This search looks for the biaxial strain in the (100) plane at which the minimum direct gap of CaCeZr2O7 (Imma) comes to 1.06 eV, within 0.01 eV, using PBE in GPAW 26.7.0. For this question, the workflow performs runs at -1.5, 0, +1.5 and +3 % and at no intermediate setting.

We start at 0 % and obtain 1.13 eV. The value lies above the target. A single run gives no direction, so we try +3 % next and obtain 0.97 eV.

A linear estimate from the last two runs puts the target near +1.3 %. We run at +1.5 %, the closest available setting, and obtain 1.05 eV. This value falls within the tolerance, and the search concludes.